Which of 14 oxygen vacancies has a defect formation energy of 5.1 eV, within 0.1 eV? The defect formation energy is calculated with PBE in Quantum ESPRESSO, one candidate at a time. For each candidate, the outward shift of the neighbours is already available from earlier work. The table lists them.

| candidate | crystal structure | defect | mean outward shift of neighbours (Å) |
|---|---|---|---|
| Ba3ZrSnO7 | I4mm | O vacancy (next to 1 Sn and 1 Zr), cell of 23 atoms | -0.03 |
| ScNbO4 | Pmc2_1 | O vacancy (site 4 of 4), cell of 23 atoms | 0.02 |
| TiSiO4 | P2 | O vacancy (site 4 of 6), cell of 35 atoms | -0.33 |
| Zr3O | R-3c | O vacancy, cell of 31 atoms | 0.01 |
| BaZrO3 | I4/mcm | O vacancy (site 1 of 2), cell of 29 atoms | 0.04 |
| NbO2 | I4_1/a | O vacancy (site 1 of 2), cell of 23 atoms | -0.04 |
| SrO | rock salt | O vacancy, cell of 31 atoms | 0.06 |
| In2Si2O7 | C2/m | O vacancy (site 2 of 3), cell of 32 atoms | -0.34 |
| HfSiGe2O8 | P2 | O vacancy (next to 1 Ge, 1 Hf and 1 Si), cell of 23 atoms | -0.08 |
| ZrHf3O8 | Amm2 | O vacancy (site 4 of 6), cell of 23 atoms | -0.07 |
| Ba3Ti2TaO9 | P4/mmm | O vacancy (site 4 of 4), cell of 29 atoms | 0.19 |
| Rb2Hf2O5 | P4/mmm | O vacancy (6-fold site), cell of 35 atoms | 0.02 |
| Bi2SeO2 | I4/mmm | O vacancy, cell of 24 atoms | -0.04 |
| LaAlO3 | I4/mcm | O vacancy (site 2 of 2), cell of 39 atoms | 0.00 |

To choose among the candidates, we use what earlier results show for oxygen vacancies: a larger outward shift of the neighbours mostly comes with a higher defect formation energy.

1. The first candidate is the O vacancy in TiSiO4, with a defect formation energy of 5.3 eV.
2. That is above the target, so the next candidate has a smaller outward shift of the neighbours: the O vacancy in In2Si2O7, at -0.34 Å. It gives 5.1 eV.

The result is within the tolerance. This is the crystal we were searching for.